Screening crystals that contain arsenic by Young's modulus

Among 10 crystals that contain arsenic, we seek one with a Young's modulus of 86.0 GPa within 2.0 GPa. The calculations use GFN1-xTB as implemented in tblite, one candidate at a time.

For each candidate, the mean nearest-neighbour distance is known from previous calculations. These values are shown below.

| candidate | structure | mean nearest-neighbour distance (Å) |
|---|---|---|
| AlGaIn4As2P4 | C222 | 2.49 |
| AlGa2In3As3P3 | P31m | 2.45 |
| Al2AsP | Ima2 | 2.39 |
| Ga2In3As4P | R3m | 2.51 |
| Al8AsP7 | Cm | 2.40 |
| Ga3As2P | I-4m2 | 2.47 |
| Al3Ga4As7 | P1 | 2.44 |
| In5AsP3N | Imm2 | 2.50 |
| Al5AsP3N | Cm | 2.24 |
| GaInAs2 | P3m1 | 2.52 |

Previous results on crystals that contain arsenic indicate that the Young's modulus is mostly lower where the mean nearest-neighbour distance is larger. The search relies on this trend. The search begins with Ga2In3As4P. Its Young's modulus is 46.6 GPa. Since the value is below the target, we try Al2AsP, with a smaller mean nearest-neighbour distance of 2.39 Å. This gives 86.3 GPa. This crystal is therefore the one sought, and the search ends.